Pressure as a control on the minimum direct gap of HfWO5 (Pmn2_1)

The aim here is to find the pressure at which HfWO5 (Pmn2_1) attains a minimum direct gap of 2.462 eV, to within 0.006 eV. The minimum direct gap is computed with HSE06@PBE in GPAW. The crystal structures entering these calculations had been relaxed with r2SCAN in a prior step. Calculations are available only at the following settings: 0, 4, 8 and 16 GPa.

We begin at 0 GPa, where the calculation yields 2.580 eV. A value that is too high at the very end of the range leaves only one direction open. The search accordingly moves to 8 GPa, where the result is 2.486 eV. The value approached the target but did not reach it. Moving on to 16 GPa, the result is 2.460 eV. That result is close enough to the target, so no further runs are needed. In total the search took three runs.